Calculations with PBEsol in the unnamed code are used to find the share of Ru replaced by Ir that brings the maximum atomic spin moment of Fe2NiRu (P4/mmm) to 2.666 μB, within 0.020 μB. Calculations are available only at the following settings: 0, 33.3, 66.7 and 100 %.

Starting at 0 %, the value comes out as 2.241 μB. Because the first setting lay at the limit of the range and the value came out too low, only one side is left to search. The run at 66.7 % gives 2.374 μB.

The change was in the right direction but too small. Going on to 100 % gives 2.674 μB. This is within the tolerance, which ends the search after three runs.

The following table gives every run in order of execution.

| share replaced (%) | max. spin moment of an atom (μB) |
|---|---|
| 0 | 2.241 |
| 66.7 | 2.374 |
| 100 | 2.674 |